Effect of biaxial strain in the (0001) plane on the density of TaMoS4 (P-6m2), with a target value in view

I search for the biaxial strain in the (0001) plane that brings the density of TaMoS4 (P-6m2) to 6.07 g/cm³ ± 0.02 g/cm³, calculating with PBE+D3(BJ) in GPAW 26.7.0. Available settings: -1.5, 0, +1.5 and +3 %. Calculations at other settings are not possible.

I start at 0 % and obtain 6.22 g/cm³.

So far the result is too high. Because stretching a crystal usually lowers its density, the next run used +3 %. It gives 5.90 g/cm³.

Drawing a straight line through the last two results puts the target near +1.4 %. At +1.5 %, the nearest setting, I obtain 6.06 g/cm³.

This result lies within the tolerance of the target, and I stop after three runs.